Target: a minimum direct gap of 2.3 eV, with a tolerance of 0.1 eV. Candidates: 10 crystals that contain gallium. Each is calculated in turn with HSE06 in VASP.

From earlier calculations, the mean nearest-neighbour distance of each candidate is already known:

```
candidate,structure,mean nearest-neighbour distance (Å)
Ga4As3P,P-43m,2.41
GaAgHg2Te4,I-4,2.71
AlGaSe2,I4/mcm,2.58
Li2Ga2TeO3,C2,1.95
GaAs,wurtzite,2.45
Mg2GaAuS4,I-42m,2.36
GaAs,zinc blende,2.46
AgGaS2,I-42d,2.36
GaHgSbSe,R3m,2.56
GaInTe2,I4/mcm,2.84
```

Earlier results for crystals that contain gallium show that those with a larger mean nearest-neighbour distance mostly have a smaller minimum direct gap. We use this to guide the choice.

For AlGaSe2, the first crystal calculated, the minimum direct gap is 0.7 eV. Because the result is too low, AgGaS2 is calculated next. Its mean nearest-neighbour distance of 2.36 Å is smaller, and it yields 2.3 eV. This crystal meets the target, and the search ends after two runs.